Finding the share of Cd replaced by Hg that gives CdCN2 (R-3m) the wanted lattice parameter a

Here's the question: at which share of Cd replaced by Hg does the lattice parameter a of CdCN2 (R-3m) reach 6.32 Å, to within 0.01 Å? We answer it with SCAN+rVV10 calculations in VASP. Here the choice is fixed in advance: a run is possible at 0, 33.3, 66.7 and 100 % and at no other setting.

We start at 66.7 % and get 6.25 Å. Too low, then. With a single point there's no telling which direction helps, so we try 0 % and get 6.10 Å.

Drawing a straight line through these two points, the target falls at roughly 98 %. We go to 100 %, the closest setting we can use, and get 6.32 Å. So we are within the tolerance of the target and can stop here.